## Cu2AgAu (P3m1): adjusting biaxial strain in the (10-10) plane to reach a set strain normal to the plane

To find the biaxial strain in the (10-10) plane at which the strain normal to the plane of Cu2AgAu (P3m1) comes to −2.30 % within 0.30 %, we ran EAM calculations in LAMMPS. Only the settings -2.4, -1.2, +1.2 and +2.4 % were available for the runs.

The first run, at −2.4 %, gave 3.20 %. Because a crystal that is stretched in a plane usually gets thinner across it and the last result was too high, the next setting followed directly: −1.2 %. Its run gave 1.55 %. The last two runs, joined by a straight line, pointed to about +1.6 %. The next run was at +1.2 %, the nearest available setting, and gave −1.48 %. From a linear estimate through the last two runs, the target lay at about +1.8 %. We ran the nearest available setting, +2.4 %, and got −2.96 %. Results for +1.2 % and +2.4 %, two neighbouring settings, enclosed the target of −2.30 %. Both lay outside the tolerance, so the search stopped without a match. Of the two, +2.4 % was closer with −2.96 %, and a linear estimate put the target at about +1.9 %.